This section determines, by PBEsol calculations in Quantum ESPRESSO, the biaxial strain in the (0001) plane that brings the band gap of Zn6SeS5 (P3m1) to 1.537 eV within 0.005 eV. Runs can be performed at -3, -2, -1 and 0 %, and at no other setting.

The first run, at 0 %, gives 1.555 eV.

With -2 %, the next run gives 1.504 eV. This setting was chosen because the first run, made at the outermost available setting, gave a value above the target, which leaves settings on one side only.

The linear estimate based on the last two runs is -0.7 %. At -1 %, the nearest setting available, the result is 1.539 eV.

The tolerance is met, and no further runs are needed. The search took three runs.

All runs described above are listed below in the order in which they were made.

| strain (%) | band gap (eV) |
|---|---|
| 0 | 1.555 |
| -2 | 1.504 |
| -1 | 1.539 |